# Searching films that contain strontium for a target work function

To find a crystal among 17 films that contain strontium with a work function of 2.64 eV to within 0.10 eV, sequential PBEsol calculations were carried out in GPAW. The mean nearest-neighbour distance of each candidate, known from earlier calculations, is listed below.

```
candidate        crystal structure                     film  mean nearest-neighbour distance (Å)
SrIn2PbTe4(110)                  –  13 Å, Sr at the surface                                 3.09
SrCu2O3(100)                  Pmmn                    5.9 Å                                 2.00
Sr2Ge(010)                    Pnma                    5.1 Å                                 3.05
BaSr2Ca(010)                     –  13 Å, Ca at the surface                                 3.93
SrPd2As2(100)               I4/mmm                    8.7 Å                                 2.60
SrCaSi(010)                   Pnma                    4.9 Å                                 2.93
SrNiCuAs2(100)               I-4m2                    6.2 Å                                 2.49
SrCo2Ge2(101)               I4/mmm                    3.7 Å                                 2.42
SrCaBi4(001)                     –   9 Å, Sr at the surface                                 3.13
SrSnP(100)                  P4/nmm                    8.6 Å                                 2.62
SrGa2CdPd(110)              P4/nmm                    8.8 Å                                 2.68
SrAl4(100)                  I4/mmm                    4.4 Å                                 2.81
SrSiP(001)                       –   9 Å, Si at the surface                                 2.40
Ba4Sr(100)                    I4/m                    5.4 Å                                 4.27
SrNi2SbAs(101)                   –   8 Å, Sb at the surface                                 2.47
SrIn3(0001)               P6_3/mmc                    5.0 Å                                 3.22
SrCaCdPt2(010)                Imm2                    8.8 Å                                 2.77
```

For films that contain strontium, earlier results indicated that the work function was mostly smaller when the mean nearest-neighbour distance was larger. The choice of candidates followed this trend.

The first candidate was SrPd2As2(100), with a calculated work function of 3.96 eV. This result was too high, so a crystal with a larger mean nearest-neighbour distance was taken next: SrIn3(0001), with 3.22 Å, gave 3.48 eV. As the result was too high, BaSr2Ca(010) followed, with a larger mean nearest-neighbour distance of 3.93 Å. It gave 2.58 eV. The search among crystals ended here, as this candidate matched the target within the tolerance.